**Matching a desired maximum zone-centre phonon frequency without LO shift within a set of crystals of the CdI2 type**

We wish to identify which of 10 crystals of the CdI2 type comes within 10 cm⁻¹ of a maximum zone-centre phonon frequency without LO shift of 622 cm⁻¹. Each candidate is calculated separately in the unnamed plane-wave code with r2SCAN+D3(BJ). Before we begin, it is helpful to see the volume per atom of each candidate. The values in the table come from earlier calculations.

```
candidate  volume per atom (Å³)
SnS2                       23.0
NiS2                       15.5
TaO2                       12.5
HfS2                       22.4
CdCl2                      24.8
GeO2                       10.9
PtSe2                      21.0
MgCl2                      22.0
MgI2                       34.4
SiS2                       18.1
```

Among crystals of the CdI2 type, a larger volume per atom has mostly gone together with a lower maximum zone-centre phonon frequency without LO shift in earlier results. This helps us decide which candidate to try next.

A first calculation is made for SnS2. The result is 345 cm⁻¹. Because this is too low, the next run is for GeO2, a crystal with a smaller volume per atom (10.9 Å³). It yields 621 cm⁻¹. This crystal therefore meets the target of 622 cm⁻¹, and the search is complete. It took two runs.